We want the biaxial strain in the (100) plane at which ScAlN2 (P-4m2) has a mean nearest-neighbour distance of 1.9907 Å, to within 0.0009 Å, and we find it with PET-OMat-S calculations in UPET 0.3.1. The possible settings are -0.75, 0, +0.75 and +1.5 %. Runs at other values are not an option.

At 0 %, the first calculation comes out at 1.9810 Å.

The value so far is too low. Since stretching a crystal usually moves its atoms apart, the next setting to try is +0.75 %, which gives 1.9858 Å.

The linear estimate from the last two runs is about +1.52 %. The nearest setting to that is +1.5 %, and the run there gives 1.9910 Å.

That is close enough, and the search ends.